Which pressure brings the volume per atom of Rb3SbBr6 (Fm-3m) to 36.06 Å³, within 0.70 Å³? Calculations with SevenNet-l3i5 in SevenNet 0.13.0 can answer this. Please keep in mind that only 0, 1.5, 3 and 6 GPa can be computed. Intermediate settings are not accessible.

At 6 GPa, the calculation gives 34.66 Å³. At this point the result is too low. It is known that pressure lowers the volume per atom, so the search moves to 1.5 GPa. This gives 40.64 Å³.

Between 1.5 GPa and 6 GPa the target is crossed, so I chose 3 GPa within that interval. The result was 38.07 Å³. Between 3 GPa and 6 GPa, two adjacent settings, the result passes the target of 36.06 Å³, but neither lies within the tolerance. The search therefore concludes without a match. The nearest result is that of 6 GPa, at 34.66 Å³, and a straight line between the two results suggests the target would be reached at approximately 4.8 GPa.